How to pick, from tin-doped crystals, a crystal with a chosen change in volume per atom

We want to find, among 14 tin-doped crystals, a crystal with a change in volume per atom of 5.955 %, allowing 0.200 % either way. The change in volume per atom is calculated for one candidate after another with MACE-MPA-0+D3(BJ) in MACE 0.3.16. The following table collects the distance to the site's neighbours of each candidate from earlier calculations.

```
candidate   crystal structure                      defect  mean distance to neighbours (Å)
VCr2AlO6                   R3  Sn-doped, cell of 40 atoms                             2.07
AlGaO3                    R32  Sn-doped, cell of 40 atoms                             2.07
GaIn3S4                  P3m1  Sn-doped, cell of 32 atoms                             2.57
AlGaH6                   Imma  Sn-doped, cell of 32 atoms                             1.87
AlGaInP3                 P3m1  Sn-doped, cell of 24 atoms                             2.52
Li2AlGaO4              C222_1  Sn-doped, cell of 32 atoms                             2.00
SbPO4                  P2_1/m  Sn-doped, cell of 24 atoms                             1.95
LiZnPS4                   I-4  Sn-doped, cell of 35 atoms                             2.39
Al4Ga2P3N3               P3m1  Sn-doped, cell of 48 atoms                             2.44
In2O3                    Ia-3  Sn-doped, cell of 40 atoms                             2.12
Al4TeSeS2                P3m1  Sn-doped, cell of 32 atoms                             2.55
HgTe              zinc blende  Sn-doped, cell of 32 atoms                             3.10
Al2Ga2AsP3               Fmm2  Sn-doped, cell of 32 atoms                             2.54
AlAgS2                   P3m1  Sn-doped, cell of 36 atoms                             2.56
```

A useful pattern from earlier results: among tin-doped crystals, a larger distance to the site's neighbours mostly comes with a smaller change in volume per atom. We will use this as a guide. Our first calculation is for Sn-doped AlAgS2, with a result of 2.179 %. We are below the target, so we go to Sn-doped AlGaH6, whose distance to the site's neighbours of 1.87 Å is smaller. This gives 5.933 %. This lies within the tolerance, so the search ends with this crystal.